A survey of crystals of four elements for a prescribed elastic constant C12

Which of 9 crystals of four elements has an elastic constant C12 of 74.57 GPa, to within 2.00 GPa? To answer this, the elastic constant C12 is calculated with PET-OMat-S in UPET 0.3.1 for one candidate at a time. The mean nearest-neighbour distance of each candidate is known from earlier calculations and is listed below.

```
candidate   structure  mean nearest-neighbour distance (Å)
FeCoNiPt          R3m                                2.519
Li4InAuPb2       R-3m                                2.842
SrZrPd2P2         R3m                                2.612
NbSi3Ge3C         R3m                                2.127
FeAgC2O6          R-3                                1.494
Mn6AlAgC2      P4/mmm                                2.089
MgGeAsP           R3m                                2.453
HfZnCu2S4         I-4                                2.340
KLaTeS            R3m                                3.124
```

The choice is guided by a trend in earlier results for crystals of four elements: those with a larger mean nearest-neighbour distance mostly show a lower elastic constant C12.

The first candidate is SrZrPd2P2, for which the elastic constant C12 comes out as 61.99 GPa. This result is too low, so a crystal with a smaller mean nearest-neighbour distance is taken next: MgGeAsP, with a mean nearest-neighbour distance of 2.453 Å. It gives 55.59 GPa. Contrary to the rule of thumb, the calculation for MgGeAsP moves the result away from the target, so factors other than the mean nearest-neighbour distance must play a part. The search continues. Being too low, this value points to a crystal with a smaller mean nearest-neighbour distance. NbSi3Ge3C, with 2.127 Å, is calculated next and gives 66.59 GPa. To raise the result, the search moves to a smaller mean nearest-neighbour distance, selecting Mn6AlAgC2 (2.089 Å). The value obtained is 74.98 GPa. With this value, the crystal meets the target of 74.57 GPa and the search is complete after four runs.